Goal: a Fermi velocity of 6.6 ×10⁵ m/s, within 0.2 ×10⁵ m/s, among 9 crystals with the rock-salt structure. Candidates are calculated singly with PBEsol in VASP 6.6.1. All calculations start from structures that had been relaxed with PBE.

Known values of the mean atomic mass for the candidates are listed here.

```
candidate  mean atomic mass (u)
TiSi                       38.0
LaSe                      108.9
NbC                        52.5
HfN                        96.2
NiS                        45.4
VC                         31.5
TiN                        30.9
ZrN                        52.6
ZrC                        51.6
```

Among crystals with the rock-salt structure, a higher mean atomic mass mostly goes with a higher Fermi velocity, as earlier results show. The search uses this to pick candidates.

The first candidate is TiSi, with a Fermi velocity of 3.4 ×10⁵ m/s. The result is too low. With a higher mean atomic mass of 52.6 u, ZrN is next and gives 10.1 ×10⁵ m/s. A straight line through the last two results puts the target at a mean atomic mass of about 45.0 u. Of the remaining candidates, NiS comes nearest, at 45.4 u, and gives 6.6 ×10⁵ m/s. The match is within the tolerance, so the search over crystals is complete.